# Searching among crystals that contain aluminium for a chosen effective hole mass

We want a crystal with an effective hole mass of 0.718 mₑ, to within 0.040 mₑ, from a list of 16 crystals that contain aluminium. The calculations, with PBEsol in Quantum ESPRESSO, go one candidate at a time.

The starting point is the minimum direct gap of each candidate, which earlier calculations have already supplied:

| candidate | structure | minimum direct gap (eV) |
|---|---|---|
| Al7GaN8 | Cm | 3.75 |
| AlInS3 | R3c | 1.72 |
| Al3GaSb4 | I-42m | 0.96 |
| Al3Ga5As4P4 | R3m | 0.94 |
| YSc3Al2O9 | P3m1 | 3.22 |
| Al3InP4 | R3m | 1.94 |
| Al2In3P5 | R3m | 1.15 |
| ScAlN2 | Pca2_1 | 1.45 |
| Al3B3AsN5 | Cm | 1.10 |
| MgAl2C2 | P-3m1 | 2.94 |
| MgZnAl4Te8 | F-43m | 0.79 |
| Al5GaN6 | R3 | 3.67 |
| AlHO2 | Pmn2_1 | 6.01 |
| Al5In3P8 | P3m1 | 1.26 |
| Al3GaAs2P2 | P3m1 | 1.29 |
| YAl4BN6 | P3m1 | 2.05 |

In earlier results for crystals that contain aluminium, the minimum direct gap and the effective hole mass have mostly risen together, so that a larger minimum direct gap meant a larger effective hole mass. The search follows this trend. First in line is YSc3Al2O9, with a result of 2.110 mₑ. Too high, so we move to a smaller minimum direct gap. The choice is MgZnAl4Te8, whose minimum direct gap is 0.79 eV, and its result is 0.410 mₑ. Following a straight line through the latest pair of results gives a minimum direct gap of about 1.23 eV. At 1.26 eV, Al5In3P8 is the closest candidate left, and it gives 0.351 mₑ. Contrary to what the minimum direct gap suggested, Al5In3P8 takes the result further from the target. The rule of thumb has its limits, and we carry on. Since the value falls short, the search moves to YAl4BN6, whose minimum direct gap of 2.05 eV is larger. It gives 0.736 mₑ. With this, the target of 0.718 mₑ is met within the tolerance, and the search among the crystals is over.